The biaxial strain in the (001) plane giving a maximum atomic spin moment of 2.66 μB ± 0.03 μB for Sr3Fe2CuO6 (P4/mmm) is sought. Runs are made with PBEsol in the unnamed plane-wave code. No settings other than -1.6, -0.8, 0, +0.8 and +1.6 % can be run.

At 0 %, 2.49 μB is obtained.

This is too low. The direction is not known from one run, so a second run is made at -0.8 %. It gives 2.41 μB.

By a straight line through the two latest results, the target lies at about +1.70 %. The run at +1.6 %, nearest to it, gives 2.74 μB.

The linear estimate is about +1.02 %. Nearest setting: +0.8 %. Result: 2.61 μB.

The target of 2.66 μB is bracketed by the results for +0.8 % and +1.6 %, and these settings are neighbours, but both results are outside the tolerance. The search therefore ends without a setting. The closest result is 2.61 μB, obtained with +0.8 %. A straight line between the two results gives about +1.11 %.